Finding the share of Sn replaced by Pb that gives SnTe (rock salt) a chosen volume per atom

For SnTe (rock salt) we are looking for the share of Sn replaced by Pb that gives a volume per atom of 32.3 Å³, with a tolerance of 0.1 Å³. The calculations use r2SCAN+rVV10 in the unnamed plane-wave code. The list of possible settings is short: 0, 25, 50, 75 and 100 %. Nothing outside that list can be run.

Starting at 50 %, we get 33.0 Å³. The result is too high, and we need a second point to know which way to move. At 75 % we get 33.6 Å³. From the last two runs, a linear estimate says about 21 %. We go to 25 %, as close as we can get, and the result is 32.3 Å³. Close enough, so no further runs are needed.